The goal here is to find, among 12 crystals that contain oxygen, a crystal with a lattice thermal conductivity at 300 K of 18.4 W/(m K), within 0.9 W/(m K). Each candidate is calculated separately with r2SCAN in the unnamed plane-wave code.

The transverse speed of sound of each candidate is known from earlier calculations and is listed below.

```
candidate          transverse speed of sound (km/s)
Nb2O5 (Pmmn)                                    3.5
MgO (rock salt)                                 6.1
ScInO3 (R32)                                    3.7
BaWO4 (I4_1/a)                                  2.0
LiAlO2 (P4_12_12)                               4.6
ZrHf3O8 (P2/m)                                  3.6
Ta2O5 (Pmmn)                                    2.9
MgIn2O4 (spinel)                                3.3
CaWO4 (I4_1/a)                                  2.5
Mg2SnO4 (Pbam)                                  4.3
LaTaO4 (P2/c)                                   2.9
HfO2 (Pca2_1)                                   3.4
```

In earlier results for crystals that contain oxygen, the transverse speed of sound and the lattice thermal conductivity at 300 K mostly rise together, so a higher transverse speed of sound points to a higher lattice thermal conductivity at 300 K. This guides the choice. The first candidate is Mg2SnO4, with a lattice thermal conductivity at 300 K of 10.5 W/(m K). That is too low. Moving to a higher transverse speed of sound, we take LiAlO2, whose transverse speed of sound is 4.6 km/s. Its result is 19.0 W/(m K). With a result this close to 18.4 W/(m K), this crystal is the answer, found after two runs.